Which strain along [110] under uniaxial stress gives CaO (rock salt) the wanted volume per atom

To find the strain along [110] under uniaxial stress at which CaO (rock salt) has a volume per atom of 12.933 Å³ (within 0.010 Å³), I ran LDA calculations in the unnamed plane-wave code. Runs are restricted to the following settings: -1.6, -0.8, 0, +0.8 and +1.6 %.

Starting at 0 %, the result is 13.043 Å³. So far the value is too high. The next setting follows from the fact that stretching a crystal usually gives it more volume, which points to -1.6 %. Its result is 12.931 Å³. That meets the target within the tolerance, and the search ends there.